Task: find which of 13 tin-doped crystals that contain copper has a substitution energy of 1.000 eV, within 0.060 eV. The substitution energy is calculated for one candidate at a time with PBE in VASP 6.6.1.

Earlier calculations give the following values of change in volume per atom for the candidates.

```
candidate   crystal structure                      defect  change in volume (%)
ScGaCu2O4               P-3m1  Sn-doped, cell of 32 atoms                  2.23
Al4CuRh                  I422  Sn-doped, cell of 24 atoms                  2.15
InCuO2                   R-3m  Sn-doped, cell of 28 atoms                  0.93
Al8Cu2PtIr               C222  Sn-doped, cell of 36 atoms                  1.37
AlCu3              Cu3Au type  Sn-doped, cell of 32 atoms                  3.09
GaInCu2Se4                I-4  Sn-doped, cell of 32 atoms                  2.20
Cu3AsSe4                I-42m  Sn-doped, cell of 32 atoms                  0.97
AlCuRu           half-Heusler  Sn-doped, cell of 24 atoms                  1.80
Cu8SbAs3                 Amm2  Sn-doped, cell of 24 atoms                  1.69
AlCu                     R-3m  Sn-doped, cell of 32 atoms                  2.29
Ti2GaCuO6                  R3  Sn-doped, cell of 40 atoms                  2.94
GaInCu2O4               P-3m1  Sn-doped, cell of 32 atoms                  3.83
InCuTe2                 I-42d  Sn-doped, cell of 32 atoms                  0.71
```

Guiding rule, from earlier results for tin-doped crystals that contain copper: the change in volume per atom and the substitution energy mostly rise together, so a larger change in volume per atom points to a higher substitution energy.

The first candidate is Sn-doped GaInCu2O4. Its substitution energy comes out as 1.100 eV. Too high. Moving to a smaller change in volume per atom, Sn-doped AlCu3 (3.09 %) is calculated and yields 1.234 eV. The value for Sn-doped AlCu3 went the wrong way, which shows that change in volume per atom is not all that counts. The search proceeds. Since the result is above target, Sn-doped Ti2GaCuO6 is chosen for its smaller change in volume per atom of 2.94 %. It gives 1.660 eV. The result for Sn-doped Ti2GaCuO6 moved away from the target, against the rule of thumb. Change in volume per atom is therefore not the only factor. The search continues. Since the result is above target, Sn-doped AlCu is chosen for its smaller change in volume per atom of 2.29 %. It gives 1.002 eV. This is the crystal that was looked for, and the search ends.